Using MACE-MPA-0 in MACE, I looked for the pressure at which the volume per atom of ScInN2 (P3m1) equals 14.04 Å³ to within 0.20 Å³. I could only run the calculations at 0, 3, 6, 9 and 12 GPa, so the answer has to come from those settings.

My first run, at 3 GPa, gives 14.84 Å³.

So far the value was too high. It is well established that pressure lowers the volume per atom, so the next setting to try was 6 GPa, and it gave 14.49 Å³.

The linear estimate from the last two runs is about 9.9 GPa. The nearest setting I can use is 9 GPa, which gives 13.47 Å³.

Here the search comes up empty. The results for 6 GPa and 9 GPa, two neighbouring settings, lie on either side of the target of 14.04 Å³, but both fall outside the tolerance. 6 GPa is the closer, giving 14.49 Å³, and a straight line between the two reaches the target near 7.3 GPa.